Using r2SCAN+D3(BJ) in the unnamed code, I searched for the pressure at which the volume per atom of AgAsSe2 (R-3m) equals 20.594 Å³, within a tolerance of 0.030 Å³. Please keep in mind that the runs are restricted to 0, 0.5, 1, 1.5 and 2 GPa.

I began at 1 GPa, which gave 20.711 Å³. With the result too high, I relied on the fact that pressure lowers the volume per atom. That points towards 2 GPa, which gave 20.462 Å³.

On a straight line through the two latest runs, the target falls at about 1.47 GPa. The run at 1.5 GPa, the closest available, gave 20.585 Å³. At 1.5 GPa the value of 20.585 Å³ meets the target of 20.594 Å³, and the search was complete after three runs.